## Biaxial strain in the (001) plane as a control on the volume per atom of In3Ni2Pd (Cmmm)

This search looks for the biaxial strain in the (001) plane that brings the volume per atom of In3Ni2Pd (Cmmm) to 18.595 Å³ within 0.040 Å³. All runs use PBEsol in VASP. Only the settings 0, +1, +2 and +3 % were available for the runs.

Starting at +1 %, the calculation gives 18.106 Å³. So far the result is too low, and because stretching a crystal usually gives it more volume, the search moves to +2 %. There the calculation gives 18.347 Å³. Linear estimation from the last two runs gives about +3.0 %. At +3 %, the closest setting available, the result is 18.576 Å³. That run, at +3 %, reaches 18.576 Å³ and so meets the target. In total, three runs were needed.